Calculations with PBEsol in Quantum ESPRESSO 7.5 are used to find the pressure that brings the lattice parameter a of TiTaWN3 (Pm) to 5.696 Å, within 0.002 Å. Calculations are available only at the following settings: 0, 1.5, 3 and 4.5 GPa.

The run at 0 GPa comes first and gives 5.709 Å.

Because pressure usually shortens the lattice parameters and the value so far is too high, 3 GPa is the setting to try next. It gives 5.693 Å.

Between 0 GPa and 3 GPa the target is crossed, so 1.5 GPa is tried next, with a result of 5.701 Å.

Neither 1.5 GPa nor 3 GPa gives a result within the tolerance, although the target of 5.696 Å lies between their results and no setting exists between them. The closer of the two is 3 GPa, with 5.693 Å. Linear interpolation puts the target near 2.4 GPa.